# A search over films that contain indium for a chosen value of surface energy

Among 11 films that contain indium, we look for one with a surface energy of 0.58 J/m², within 0.03 J/m². The surface energy is calculated with MACE-MPA-0+D3(BJ) in MACE 0.3.16 for one candidate after another. Earlier calculations have already provided the mean nearest-neighbour distance for all candidates. They are collected in the following table.

```
candidate          crystal structure    film  mean nearest-neighbour distance (Å)
In6SbAs2P3(10-10)               P31m  12.8 Å                               2.5769
In2Ag3BiO6(010)                 C2/m  15.3 Å                               2.1240
Ga2InN3(010)                      Cm  10.0 Å                               1.9480
Al4InSb4P(100)                   I-4   4.8 Å                               2.6056
In4AsP3(11-20)                   R3m   8.4 Å                               2.5384
AlInAs2(11-20)                  P3m1   8.3 Å                               2.4971
Al2GaIn2As5(010)                  Cm   8.3 Å                               2.4837
In2O3(0001)                     R-3c  14.5 Å                               2.1091
GaIn2P3(11-20)                  P3m1  10.1 Å                               2.4359
GaIn2As3(100)                  I-4m2   6.3 Å                               2.5508
InSb(110)                zinc blende  14.1 Å                               2.8180
```

A useful guide comes from earlier results for films that contain indium. Those with a larger mean nearest-neighbour distance mostly have a lower surface energy, so we pick candidates with this in mind.

The first candidate is AlInAs2(11-20), and its surface energy comes out as 0.66 J/m². The value lies above the target. Moving to a larger mean nearest-neighbour distance, we calculate GaIn2As3(100), whose mean nearest-neighbour distance is 2.5508 Å, and get 0.71 J/m². Here the rule of thumb fails: the result for GaIn2As3(100) moved away from the target. The mean nearest-neighbour distance alone does not fix the outcome, and we keep searching. Since we are above the target, we choose a crystal with a larger mean nearest-neighbour distance. Al4InSb4P(100), at 2.6056 Å, gives 0.90 J/m². The value for Al4InSb4P(100) lies further from the target, which the rule of thumb did not predict. So the mean nearest-neighbour distance is not all that matters, and we go on. Since we are above the target, we choose a crystal with a larger mean nearest-neighbour distance. InSb(110), at 2.8180 Å, gives 0.58 J/m². That is close enough to the target of 0.58 J/m², so this crystal is our answer.